Finding the share of Te replaced by Se at which WMoTe4 (single layer) reaches a set lattice parameter b

Goal: the share of Te replaced by Se at which the lattice parameter b of WMoTe4 (single layer) reaches 5.822 Å, within 0.020 Å. Calculations use Stillinger-Weber in LAMMPS 22 Jul 2025. Calculations can be done for 0, 37.5, 50, 75 and 100 % and for no other settings.

Starting point: 37.5 %. Result: 6.000 Å. The value lies above the target. A second run at 50 % should show the direction. It gives 5.941 Å. The last two points on a straight line give about 75 % for the target. The run goes to 75 %, the nearest option, and gives 5.828 Å. The value is within the tolerance. The target was 5.822 Å. Runs made: three runs.